The target is a volume per atom of 13.118 Å³ for Si4GeC3 (P-43m), with a tolerance of 0.020 Å³. The setting varied is the strain along [111] under uniaxial stress. Each run uses PW91 in SIESTA. Calculations could be carried out at -2, -1, 0, +1 and +2 % and at no other settings.

The first run, at −2 %, gives 12.946 Å³. The result so far is too low. It is known that stretching a crystal usually gives it more volume. The next run therefore uses −1 %. It gives 13.036 Å³. Fitting a straight line to the last two runs points to about −0.1 %. We take 0 % as the nearest option. The result is 13.127 Å³. This is close enough to the target value of 13.118 Å³. The search therefore ends.